**Identifying a crystal with a given ionisation energy among sheets that contain tellurium**

We sought to identify which of 8 sheets that contain tellurium has an ionisation energy of 4.887 eV, to within 0.030 eV, by calculating the ionisation energy of one candidate at a time with vdW-DF-cx in SIESTA. Values of band gap for each candidate, taken from earlier calculations, are listed below.

\begin{tabular}{lrr}
\hline
candidate & form & band gap (eV) \\
\hline
GaTe & single layer & 1.582 \\
MnBi2Te4 & single layer & 0.840 \\
MoTe2 & 2 layers & 0.956 \\
InTe & single layer & 1.662 \\
MoTeSe & 2 layers & 0.670 \\
GeSnSb4Te8 & single layer & 0.633 \\
GeBi2Te4 & 2 layers & 0.677 \\
Bi2TeSe2 & turned 180°, Se over Te & 0.794 \\
\hline
\end{tabular}

For sheets that contain tellurium, previous calculations indicate that those with a larger band gap mostly also have a higher ionisation energy, and the next candidate was chosen on this basis.

The first candidate, MoTeSe, gave an ionisation energy of 4.225 eV.

The result lies below the target. The next candidate, GaTe, has a larger band gap (1.582 eV) and gave 5.248 eV.

To lower the value, a candidate with a smaller band gap was selected. MoTe2, with 0.956 eV, gave 4.900 eV.

This crystal thus satisfies the target of 4.887 eV and concludes the search.